NiSi (Pnma): determination of the pressure required for a specified lattice parameter c

This memo sets out a search for the pressure giving NiSi (Pnma) a lattice parameter c of 5.3388 Å within 0.0100 Å, using PBEsol calculations in the unnamed plane-wave code. The settings that can be calculated are 0, 5, 10, 15 and 20 GPa. Values in between cannot be run.

A first calculation at 15 GPa yields 5.3105 Å. The value so far is too low. Since pressure usually shortens the lattice parameters, the next setting is 5 GPa, on the side this indicates. It gives 5.4341 Å.

With the target bracketed by 5 GPa and 15 GPa, the next run was made at 10 GPa: 5.3712 Å. No available setting is acceptable. The results for 10 GPa and 15 GPa, adjacent in the range, lie either side of the target of 5.3388 Å but both outside tolerance. 15 GPa gives the nearer value, 5.3105 Å, and linear interpolation suggests about 12.7 GPa.

For reference, all runs are tabulated below in chronological order.

```
pressure (GPa)	c (Å)
15	5.3105
5	5.4341
10	5.3712
```